Among 11 crystals of two elements, I looked for one with a band gap of 7.921 eV, within 0.200 eV, calculating one at a time with HSE06@PBE in GPAW. Before these calculations, I relaxed the structures with LDA. Here are the known values of the mean atomic mass for all the candidates.

| candidate | mean atomic mass (u) |
|---|---|
| GeS2 (I-42d) | 45.58 |
| AlAs (wurtzite) | 50.95 |
| SiO2 (P3_121) | 20.03 |
| Ta2O5 (Pbam) | 63.13 |
| MgTe (P6_3/mmc) | 75.95 |
| AgI (rock salt) | 117.39 |
| MgO (zinc blende) | 20.15 |
| SrSe (rock salt) | 83.30 |
| Na2O (Pn-3m) | 20.66 |
| ZnO (P4_2/mnm) | 40.69 |
| SnO2 (P4_2/mnm) | 50.24 |

To choose, I relied on what earlier results show for crystals of two elements: where the mean atomic mass is higher, the band gap is mostly smaller.

1. MgO came first and gave 5.405 eV.
2. With the result too low, SiO2 came next because of its lower mean atomic mass (20.03 u). It gave 7.866 eV.

That puts it within the tolerance, so I stopped the search with this crystal.